**Finding the shear strain between [010] and [100] that gives WSnTe2S2 (Cm) a chosen mean nearest-neighbour distance**

This search looks for the shear strain between [010] and [100] that gives WSnTe2S2 (Cm) a mean nearest-neighbour distance of 2.609 Å, to within 0.001 Å. Each run is a PBE+D3(BJ) calculation in the unnamed code. Runs can be made at 0, +2.25, +4.5 and +6.75 % only.

At 0 %, the first result is 2.612 Å. A result that is too high at an extreme setting leaves settings on one side only. The search therefore continued with +4.5 %. This run gave 2.606 Å. A linear estimate from the last two runs puts the target near +2.2 %. The closest setting is +2.25 %, which gives 2.609 Å. This is close enough to the target. The search took three runs in all.